The goal is a lattice parameter a of 3.132 Å for LuB2 (P6/mmm), with a tolerance of 0.004 Å, and the setting we vary is the share of Lu replaced by Hf. Each run is a PBEsol calculation in GPAW 26.7.0. We can only run the calculation at a fixed set of settings, namely 0, 33.3, 66.7 and 100 %.

At 33.3 %, the first calculation comes out at 3.184 Å. That's over the target, and a single run doesn't show the direction. So we try 0 %, and that gives 3.214 Å. Using a straight line through the two latest runs, we'd expect the target at about 91 %. We run the nearest setting, 100 %, and get 3.132 Å. That meets the target of 3.132 Å within the tolerance. The search took three runs in total.